From a set of 10 crystals that contain gallium, a crystal with a band gap of 3.649 eV, within 0.100 eV, is to be found by successive PBE calculations with CP2K 2026.2. The following table gives the mean atomic mass of each candidate, which is known in advance.

| candidate | structure | mean atomic mass (u) |
|---|---|---|
| LuAl2GaO6 | R3 | 39.5 |
| ScGaN2 | C2/m | 35.7 |
| Ga2BAs3 | I-4m2 | 62.5 |
| Ga5InAs4P2 | Pm | 68.8 |
| AlGa3InSb5 | Imm2 | 96.0 |
| Ga3Au3Sb2 | Pmm2 | 130.4 |
| NbGaGe2 | P6_3mc | 77.0 |
| Al5GaN6 | P31m | 24.1 |
| GaIn2Sb3 | I-4m2 | 110.8 |
| YScGaInN4 | Pmm2 | 46.8 |

For crystals that contain gallium, it is known from earlier results that the band gap is mostly smaller where the mean atomic mass is higher. This relation is applied when candidates are chosen.

The first candidate, YScGaInN4, yields a band gap of 1.583 eV.

A lower mean atomic mass is sought next because the value is too low, and ScGaN2, with a mean atomic mass of 35.7 u, gives 1.239 eV.

Contrary to expectation, the result for ScGaN2 departs further from the target. The mean atomic mass thus provides only a partial guide, and the search goes on. As the result is too low, Al5GaN6 is calculated next, its mean atomic mass of 24.1 u being lower. It yields 3.624 eV.

With this value, the target of 3.649 eV is reached, and this crystal was taken as the answer after three runs.